The biaxial strain in the (001) plane required for a chosen mean nearest-neighbour distance in Mg2Zn5CdO8 (Cm)

In this exercise, the biaxial strain in the (001) plane is varied until the mean nearest-neighbour distance of Mg2Zn5CdO8 (Cm) equals 1.981 Å within 0.001 Å. The values are calculated with r2SCAN using VASP 6.6.1. The search is restricted to the settings at which runs can be performed, namely -1, -0.5, 0, +0.5 and +1 %.

A first calculation at +0.5 % gives a value of 1.985 Å. As the value found so far is too high and stretching a crystal usually moves its atoms apart, the search continues with -0.5 %. The result at this setting is 1.979 Å. Drawing a straight line through the two most recent points, we expect the target at roughly -0.17 %. The closest setting we can use is 0 %. It gives 1.982 Å. This lies within the tolerance of the target, and the search ends here after three runs.

We now collect the runs described above in a single table, keeping the order in which they were made.

| strain (%) | mean nearest-neighbour distance (Å) |
|---|---|
| 0.5 | 1.985 |
| -0.5 | 1.979 |
| 0 | 1.982 |